Among 11 crystals of space group P-3m1, one with a refractive index of 2.300, within 0.040, is sought. The refractive index is calculated for one candidate at a time at the PBEsol level with VASP.

For each candidate, the minimum direct gap obtained in earlier calculations is summarised in the table below.

```
candidate    minimum direct gap (eV)
SrCa2Te3                        2.39
CsAlMo2O8                       3.95
SrCa2Se3                        2.73
Th2ZrO6                         3.91
Cs2PtF6                         2.63
Be2CdN2                         1.58
Rb3BrCl2                        4.43
SrCa3Nb2O9                      3.02
BaLi2MgP2O8                     4.97
SrCa2S3                         2.88
K3NaCr2O8                       2.96
```

For crystals of space group P-3m1, it is known from earlier results that the refractive index is mostly lower where the minimum direct gap is larger. This relation is applied when candidates are chosen.

K3NaCr2O8 is calculated first and gives 1.688. The result lies below the target, and the next candidate is therefore Be2CdN2, whose minimum direct gap is smaller at 1.58 eV. A value of 2.742 is obtained. Linear estimation based on the last two results indicates a minimum direct gap of roughly 2.16 eV. The candidate nearest to this, SrCa2Te3 at 2.39 eV, results in 2.583. The result lies above the target, and the next candidate is therefore SrCa2S3, whose minimum direct gap is larger at 2.88 eV. A value of 2.260 is obtained. The target of 2.300 is thus met by this crystal, and no further candidates were examined.